We seek the pressure at which LiLaHfTiO6 (F-43m) has a lattice parameter a of 7.806 Å (tolerance 0.006 Å). The lattice parameter a is calculated with PET-MAD-S 1.6, using UPET. The available settings are 0, 2.5, 5 and 10 GPa. Runs cannot be performed anywhere else.

At 5 GPa the result is 7.869 Å.

At present the value is too high. It is known that pressure usually shortens the lattice parameters, so the search moves to 10 GPa. This gives 7.808 Å. The result agrees with the target of 7.806 Å within the tolerance, so no further runs are needed.